### The band gap of crystals of space group Pm that contain tellurium: selecting a candidate with a desired value

Which of 13 crystals of space group Pm that contain tellurium has a band gap of 2.2 eV, to within 0.1 eV? To answer this, the band gap is calculated with HSE06@PBE in GPAW 26.7.0 for one candidate at a time. The structures used here are those obtained from a previous relaxation with PBE.

The mean atomic mass of each candidate, already known, is listed in the following table.

| candidate | mean atomic mass (u) |
|---|---|
| BiSbTe2Se | 133.0 |
| Hf4Te3SO20 | 51.7 |
| Mg4Zn4Te7Se | 83.2 |
| Cd3HgTe4 | 131.0 |
| Bi2Sb2Te5Se | 137.8 |
| Mg3Zn4CdTe8 | 91.7 |
| Ge3SnTe2SeS | 87.9 |
| Mg3Cd5Te8 | 103.5 |
| Mg4Zn4TeSe7 | 64.9 |
| Zn8Te3Se2S3 | 72.5 |
| KLiTe2H2 | 50.5 |
| MgZn2CdTe3Se | 91.2 |
| In4TeS3 | 85.4 |

For crystals of space group Pm that contain tellurium, earlier results suggest that a higher mean atomic mass usually accompanies a smaller band gap, and the candidates are chosen with this in mind. The first candidate is Bi2Sb2Te5Se, for which the band gap comes out as 0.8 eV. The result lies below the target. A candidate with a lower mean atomic mass is therefore selected, namely MgZn2CdTe3Se, at 91.2 u, and its calculation yields 1.6 eV. A straight line through the preceding two results meets the target at a mean atomic mass of approximately 56.2 u. The candidate closest to this is Hf4Te3SO20, with 51.7 u, and it yields 3.3 eV. A straight line through the last two results places the target at a mean atomic mass of about 77.3 u. Of the remaining candidates, Zn8Te3Se2S3 comes closest, with 72.5 u, and gives 1.7 eV. On a linear estimate, the target should be met at a mean atomic mass near 66.0 u. Mg4Zn4TeSe7, with a mean atomic mass of 64.9 u, is the nearest of the remaining crystals and gives 1.9 eV. On the basis of the results obtained so far and the criterion that guided the search, the desired crystal would be expected to have a mean atomic mass between 51.7 u and 64.9 u. None of the remaining candidates falls within this interval, and the search therefore ends without a match. The closest result was that of Mg4Zn4TeSe7, at 1.9 eV.